**Films that contain niobium screened for surface energy**

The target is a surface energy of 3.11 J/m², within 0.10 J/m². The candidates are 10 films that contain niobium. They are calculated one after the other with PBE in CP2K.

We start from earlier calculations of the mean nearest-neighbour distance. The table gives it for every candidate.

```
candidate      crystal structure    film  mean nearest-neighbour distance (Å)
NbNO(100)                 I4_1md   5.9 Å                                 1.94
Nb3B2(100)                P4/mbm   6.2 Å                                 2.13
NbCo3(10-10)            P6_3/mmc   9.0 Å                                 2.44
NbVN2(11-20)                P3m1   7.8 Å                                 1.92
Nb3Mo4(100)                 C2/m  10.1 Å                                 2.68
NbW2(001)                 I4/mmm  14.5 Å                                 2.72
NbRuO4(010)                 Cmmm   9.9 Å                                 1.99
NbC(110)             zinc blende  10.2 Å                                 2.06
Ti2NbCN2(001)               Immm   9.1 Å                                 2.10
TaNb2CN2(001)               Immm  14.0 Å                                 2.15
```

The choice is guided by earlier results. For films that contain niobium, a larger mean nearest-neighbour distance mostly means a higher surface energy.

NbVN2(11-20) is calculated first and gives 1.36 J/m².

Since the result is too low, the next choice is TaNb2CN2(001), with a larger mean nearest-neighbour distance of 2.15 Å. The calculation gives 1.68 J/m².

Too low. Next comes NbCo3(10-10), whose mean nearest-neighbour distance is larger at 2.44 Å. Its result is 2.85 J/m².

The result is below the target, so we pick a crystal with a larger mean nearest-neighbour distance. This is Nb3Mo4(100), with 2.68 Å. It yields 3.09 J/m².

This is within the tolerance. The search is complete.